Target: a lattice parameter b of 7.2161 Å for MgCdCl4 (single layer), with a tolerance of 0.0400 Å. We vary the share of Cl replaced by I and calculate each case with PBEsol in VASP. Only 0, 25, 62.5, 75 and 100 % are possible settings for a run here.

Starting from 75 %, we obtain 7.1136 Å.

This is below the target, and one run is not enough to know which way to move. At 25 % the result is 6.6921 Å.

Wrong direction. We switch to 100 % on the other side and get 7.2367 Å.

This is close enough to 7.2161 Å, within the tolerance. The search ends after three runs.